Search of crystals that contain oxygen for a set value of density

This section records a search among 11 crystals that contain oxygen for one with a density of 6.138 g/cm³, with a tolerance of 0.200 g/cm³. Candidates are calculated one after another with MACE-MPA-0 using MACE. The search is guided by the mean atomic mass, known for all candidates and given below.

```
candidate   structure  mean atomic mass (u)
Ti2GeO6            C2                    29
La2GePbO6        I4/m                    65
LaMnO3            R-3                    48
Ca2Ti2S3O3       Fmm2                    32
LuTaO4             Pc                    70
Mg2CdCu3O6         Cm                    37
ZrHf2Pb3O9         Pm                    81
Ba2SrSn3O9      P-3m1                    57
BaSrZrSnO6     I4/mmm                    53
SrZrAl2O6      P4/mmm                    33
La3Ti2N3O4      I-4m2                    52
```

Earlier results for crystals that contain oxygen show that those with a higher mean atomic mass mostly have a higher density. This trend, which holds for crystals that contain oxygen, guides the choice of candidates.

The search starts with Ca2Ti2S3O3, which gives 3.254 g/cm³. That falls short, so the next candidate is Ba2SrSn3O9, with a higher mean atomic mass of 57 u. The calculation gives 6.632 g/cm³. On a straight line through the two latest results, the target corresponds to a mean atomic mass of about 53 u. Among the remaining candidates BaSrZrSnO6 is nearest, with 53 u. Its value is 6.000 g/cm³. The crystal sought has therefore been found, after three runs.